The biaxial strain in the (010) plane is varied until the mean nearest-neighbour distance of TaNbAsP (Imm2) equals 2.5441 Å to within 0.0009 Å. Each run is a calculation with SevenNet-0 in SevenNet 0.13.0. Calculations are available only at the following settings: -3.6, -2.4, -1.2 and 0 %.

A first calculation is carried out at 0 %. It gives 2.5621 Å. The present value is too high. As stretching a crystal usually moves its atoms apart, the appropriate next setting is −2.4 %. The calculation at this setting gives 2.5501 Å. A linear estimate based on the last two results places the target near −3.6 %. The run is made at the closest available setting, −3.6 %, and yields 2.5443 Å. This is sufficiently close to 2.5441 Å, and the search concludes at this point.